Among 16 crystals that contain thorium, the aim is one with a maximum zone-centre phonon frequency without LO shift of 335.11 cm⁻¹, give or take 30.00 cm⁻¹. The maximum zone-centre phonon frequency without LO shift is calculated with r2SCAN in the unnamed code for one candidate after another. The table below lists the mean nearest-neighbour distance of each candidate, taken from earlier calculations.

| candidate | mean nearest-neighbour distance (Å) |
|---|---|
| ThPdSn (half-Heusler) | 2.9354 |
| ThNi2H2 (P6/mmm) | 1.8981 |
| ThB12 (Fm-3m) | 1.8310 |
| Th3Si2 (P4/mbm) | 2.8742 |
| ThPtSn (half-Heusler) | 2.9432 |
| Th2SbN2 (I4/mmm) | 2.6034 |
| ThIr2Si2 (P4/nmm) | 2.5822 |
| ThNi2Si2 (I4/mmm) | 2.4887 |
| ThCs2F6 (P-62m) | 2.4899 |
| ThP (CsCl type) | 3.0810 |
| Th2TeN2 (I4/mmm) | 2.6001 |
| Th2SeN2 (I4/mmm) | 2.5584 |
| ThCd2 (P6/mmm) | 3.0831 |
| ThPt3 (Cu3Au type) | 2.9818 |
| ThRh2Si2 (I4/mmm) | 2.5720 |
| ThGa2 (I4_1/amd) | 2.7040 |

Previous results offer a hint for crystals that contain thorium: where the mean nearest-neighbour distance is larger, the maximum zone-centre phonon frequency without LO shift is mostly lower.

The search starts with Th2SbN2, which gives 553.65 cm⁻¹. Since the value is above the target, Th3Si2 follows, its mean nearest-neighbour distance of 2.8742 Å being larger. It returns 325.21 cm⁻¹. This is the crystal the search was looking for, found after two runs.